### Step by step: screening zinc-doped crystals for their maximum gap near the Fermi level

We want to find, among 12 zinc-doped crystals, a crystal with a maximum gap near the Fermi level of 1.19 eV, allowing 0.20 eV either way. The maximum gap near the Fermi level is calculated for one candidate after another with PBEsol in VASP 6.6.1. From earlier calculations, we already know the distance to the site's neighbours of each candidate. They are listed here.

\begin{tabular}{lrrr}
\hline
candidate & crystal structure & defect & mean distance to neighbours (Å) \\
\hline
Y3AlO6 & R3 & Zn-doped, cell of 40 atoms & 2.0893 \\
ScAl2InO6 & P-3m1 & Zn-doped, cell of 30 atoms & 2.0049 \\
CdSnO3 & C2/m & Zn-doped, cell of 30 atoms & 1.9903 \\
Al2O3 & R-3c & Zn-doped, cell of 40 atoms & 2.0375 \\
AlGa5P6 & P3m1 & Zn-doped, cell of 36 atoms & 2.3433 \\
ScSbTe3 & – & Zn-doped, sheet, cell of 20 atoms & 3.2216 \\
Sc2GaN3 & I4/mmm & Zn-doped, cell of 30 atoms & 2.2797 \\
Cd4Se3S & R3m & Zn-doped, cell of 32 atoms & 2.4270 \\
SrMnSbF & P4/nmm & Zn-doped, cell of 32 atoms & 2.8558 \\
GaAlN2 & Cm & Zn-doped, cell of 36 atoms & 2.0050 \\
Li2ZrTeO6 & R3 & Zn-doped, cell of 40 atoms & 1.9893 \\
Al6As5P & Cm & Zn-doped, cell of 36 atoms & 2.4257 \\
\hline
\end{tabular}

Among zinc-doped crystals, earlier results show that the maximum gap near the Fermi level is mostly smaller when the distance to the site's neighbours is larger. This guides our choice of candidate.

We start with Zn-doped GaAlN2. The calculation gives 2.67 eV. We are above the target, so we go to Zn-doped AlGa5P6, whose distance to the site's neighbours of 2.3433 Å is larger. This gives 1.24 eV. This lies within the tolerance, so the search ends with this crystal.